The aim is to identify, among 12 crystals that contain nickel, one whose longitudinal speed of sound equals 5.283 km/s within 0.100 km/s. Each candidate is calculated separately in UPET 0.3.1 using PET-OMat-S. Earlier calculations provide the mean nearest-neighbour distance for every candidate, as given in the following table.

```
candidate             mean nearest-neighbour distance (Å)
YNiBi (half-Heusler)                               2.8091
FeNiGe2 (P6/mmm)                                   2.4686
Fe2Ni2Pd3Pt (Amm2)                                 2.6109
LiMn2NiSb2 (R3m)                                   2.5670
CoNiRu (Imm2)                                      2.5053
In2NiS4 (spinel)                                   2.3766
CoNiB (Aem2)                                       2.1195
Co2NiRuSi8 (P2/m)                                  2.3367
Ni2SiGe (Pmm2)                                     2.3592
Ni2CN (P4/mmm)                                     2.0256
Ni4SiGe3 (Pmn2_1)                                  2.3415
Fe4Ni3Pt (P4/mmm)                                  2.5282
```

Previous results for crystals that contain nickel suggest that the longitudinal speed of sound is mostly lower when the mean nearest-neighbour distance is larger, and the candidates are chosen accordingly.

FeNiGe2 is taken as the starting candidate, and its longitudinal speed of sound is found to be 5.399 km/s. Too high, so CoNiRu is tried next, with a larger mean nearest-neighbour distance of 2.5053 Å. Its result is 5.904 km/s. For CoNiRu the value moved in the wrong direction. This indicates that the mean nearest-neighbour distance does not fully determine the result, and the search goes on. With the value too high, LiMn2NiSb2 is chosen next for its larger mean nearest-neighbour distance of 2.5670 Å. The calculation returns 4.133 km/s. A linear estimate from the two most recent results places the target near a mean nearest-neighbour distance of 2.5269 Å. The closest remaining candidate is Fe4Ni3Pt (2.5282 Å), which yields 5.247 km/s. With this result inside the tolerance, the crystal sought has been found after four runs.